A target Young's modulus among crystals of space group R3m

Our search covers 11 crystals of space group R3m. The target is a Young's modulus of 65.54 GPa with a tolerance of 2.00 GPa. Each step is one calculation with LDA in CP2K 2026.2. We start from values found in earlier calculations. The following table gives the mean nearest-neighbour distance for each candidate.

```
candidate  mean nearest-neighbour distance (Å)
BiPTe2S                                   2.80
LaYGeI2                                   3.02
Hg2TeSe                                   2.67
CdTe                                      2.79
Hg5Se2S3                                  2.55
MgGeN2                                    1.85
MgZnTe2                                   2.65
Cd2TeSe                                   2.66
SbAsTe2Se                                 2.87
AlInCdO4                                  1.98
MoSeS                                     2.43
```

Earlier results for crystals of space group R3m show that those with a larger mean nearest-neighbour distance mostly have a lower Young's modulus. We use this to guide the choice.

We begin with MgGeN2. Its Young's modulus comes out as 196.83 GPa. That is too high, so next we pick a crystal with a larger mean nearest-neighbour distance: SbAsTe2Se, at 2.87 Å. It gives 66.50 GPa. That value is near enough to the target, and we stop here with this crystal.